**Worked example: finding the biaxial strain in the (0001) plane at which Cu2Ir (CdI2 type) reaches a chosen volume per atom**

We want the biaxial strain in the (0001) plane that brings the volume per atom of Cu2Ir (CdI2 type) to 12.241 Å³, with a tolerance of 0.030 Å³. To find it, we run calculations with PBEsol in Quantum ESPRESSO at several settings. For this exercise, a calculation can be done at -4.5, -3, -1.5 and 0 %, but not in between or beyond these values.

Our first try is at 0 %, and it comes out at 12.474 Å³.

The value so far is too high. Since stretching a crystal usually gives it more volume, the next setting should be −3 %. It gives 12.013 Å³.

Drawing a straight line through the last two points, we expect the target near −1.5 %. We run the closest setting, −1.5 %, and get 12.234 Å³.

That is close enough to the target of 12.241 Å³, and we can stop.

The table below lists every run described above, in the order in which it was made.

| strain (%) | volume per atom (Å³) |
|---|---|
| 0 | 12.474 |
| −3 | 12.013 |
| −1.5 | 12.234 |